### The share of Ag replaced by Li at which MgAg2C2O6 (R-3) reaches a target effective electron mass

For MgAg2C2O6 (R-3), we search for the share of Ag replaced by Li at which the effective electron mass equals 0.9 mₑ within 0.1 mₑ. All runs use r2SCAN+rVV10 in VASP 6.6.1. All structures were relaxed with PBEsol before these calculations. Runs are possible at 0, 25, 50, 75 and 100 %, and at no other setting.

We begin with 75 %. The result is 1.3 mₑ. This exceeds the target, and one point cannot tell the direction. A second run at 50 % gives 0.9 mₑ. This matches the target 0.9 mₑ within the tolerance, so no further run is needed. The search uses two runs.